**Finding the share of Bi replaced by Sb that sets the band gap of BiI3 (R-3)**

Question: at which share of Bi replaced by Sb does the band gap of BiI3 (R-3) reach 2.166 eV, within 0.020 eV? We answer this with PBE+D3(BJ) calculations in GPAW. Runs are only possible at 0, 25, 50, 75 and 100 %.

Run 1 is at 100 % and gives 2.006 eV. The opening run used one end of the settings. Its value is below what we want. Only the settings on one side can help now. With 75 %, the result is 2.029 eV. The last step went the right way but not far enough. The next run is further on, at 50 %. It gives 2.097 eV. A linear estimate from the last two points puts the target near 25 %. We run 25 %, the closest setting. It gives 2.152 eV. The result falls within the tolerance. The search is done, with four runs in total.